Determination of the biaxial strain in the (001) plane yielding a specified density for Si2GeC (Pm)

The question is at which biaxial strain in the (001) plane the density of Si2GeC (Pm) comes to 4.02 g/cm³, within 0.01 g/cm³. It was answered by calculations with PBEsol using GPAW 26.7.0. No settings other than -2.25, -1.5, -0.75 and 0 % can be used in the calculations.

The calculation at 0 %, the first of the series, gave 3.93 g/cm³. Because stretching a crystal usually lowers its density, a value that is too low indicates on which side the next setting should lie. Accordingly, −0.75 % was tried, with a result of 3.98 g/cm³. A linear estimate from the last two runs places the target near −1.35 %. The run was made at −1.5 %, the closest setting available, and gave 4.02 g/cm³. This lies within the tolerance, and the search was ended after three runs.